The question addressed is which thickness of a film with (10-10) faces gives AlP (wurtzite) a minimum direct gap of 1.840 eV to within 0.008 eV. The answer comes from a series of PBEsol calculations in the unnamed code. Runs are possible only at the following settings: 6.7, 10, 13.4 and 16.7 Å.

The first run, at 6.7 Å, gives 2.044 eV. With the starting setting at the edge of what is available and its result above the target, the search can only proceed in one direction. It moves to 10 Å, where the calculation returns 1.842 eV. The result is within the tolerance, so the workflow accepts it and stops the search.